Search over biaxial strain in the (100) plane for a target in-plane stress of In3Au2PdSn6 (Cm)

The aim is an in-plane stress of 0.9 GPa for In3Au2PdSn6 (Cm), within 0.1 GPa, and the biaxial strain in the (100) plane needed for it is determined by calculation (PBEsol, the unnamed code). Runs are possible at -1.5, -0.75, +0.75 and +1.5 % and at no other settings.

A first run was made at +0.75 %, giving 0.4 GPa. The result so far is too low. Given that more stretching needs more tensile stress, the appropriate next setting is +1.5 %, and the value obtained with it is 0.9 GPa. As the target is reached within the tolerance, the search is stopped. Two runs were made in all.